# Adjusting biaxial strain in the (001) plane to reach a target minimum direct gap in MgZnO2 (P4/mmm)

The aim is to find the biaxial strain in the (001) plane at which the minimum direct gap of MgZnO2 (P4/mmm) reaches 2.766 eV, within 0.020 eV, using PBEsol calculations in Quantum ESPRESSO 7.5. The available settings are -1.2, 0, +1.2 and +2.4 %, and runs at settings in between are not possible.

The first run, at 0 %, gives 2.879 eV. That is too high, and one run does not show which way to go, so a second run follows at +1.2 %. It gives 2.755 eV. With this result inside the tolerance, no further runs are needed.